## Tuning the density of LuAl3O6 (R3) through the biaxial strain in the (11-20) plane

This search targets a density of 5.85 g/cm³ (within 0.01 g/cm³) for LuAl3O6 (R3) by varying the biaxial strain in the (11-20) plane. All runs use PBE in GPAW. Only the settings 0, +0.75, +1.5 and +2.25 % could be computed, so the answer has to be chosen from among them.

The initial run at 0 % gives a value of 5.91 g/cm³.

At this point my result was too high. It is known that stretching a crystal usually lowers its density, so the next setting I chose was +1.5 %, and it yielded 5.80 g/cm³.

Following a straight line through the last two runs, the target should lie near +0.82 %. The nearest available setting, +0.75 %, gives 5.85 g/cm³.

The result agrees with 5.85 g/cm³ within the tolerance, which concluded the search. In total I made three runs.